This search concerned the biaxial strain in the (001) plane needed for BaSrZrTiO6 (F-43m) to reach a minimum direct gap of 4.656 eV, within 0.010 eV. The minimum direct gap was calculated with GLLB-SC, using GPAW 26.7.0. These calculations were based on structures that had earlier been relaxed with r2SCAN. Only the settings -2, -1, 0, +1 and +2 % were available for the runs.

The search began at 0 %, which gave 4.753 eV.
Too high a value had been obtained, and with only one run the direction was unclear. At -1 %, the second run gave 4.769 eV.
The last step had gone the wrong way, so the next run was made on the other side, at +1 %. It gave 4.659 eV.
The search was therefore finished, having reached 4.656 eV within the tolerance.